At which biaxial strain in the (001) plane does the density of HfH2 (I4/mmm) reach 11.10 g/cm³, within 0.01 g/cm³? Calculations with RPBE in SIESTA answer this. Only the settings -1.6, -0.8, 0, +0.8 and +1.6 % are available for calculation.

A first calculation at 0 % yields 11.16 g/cm³.

So far the result is too high, and physics points the way: stretching a crystal usually lowers its density. The search therefore tries +0.8 % and obtains 11.10 g/cm³. That meets the target of 11.10 g/cm³ within the tolerance, so no further runs are needed.